Which pressure gives MgAuSn (half-Heusler) the right change in volume per atom

At which pressure does MgAuSn (half-Heusler) reach a change in volume per atom of −6.78 %, within 0.20 %? We answer that by running PET-MAD-S 1.6 calculations in UPET 0.3.1. The runs are limited to 1.5, 3, 4.5 and 6 GPa, with nothing in between.

Starting at 4.5 GPa, we get −5.44 %.

The value is above the target, but one run doesn't tell us which way to move. At 3 GPa we get −3.82 %.

A straight line through the last two runs hits the target at about 5.7 GPa. The nearest setting we can use is 6 GPa, which gives −6.90 %.

This result meets the target within the tolerance, and with three runs made, we're finished.

For reference, this is the full list of runs, kept in the order we ran them.

```
pressure (GPa),change in volume (%)
4.5,-5.44
3,-3.82
6,-6.90
```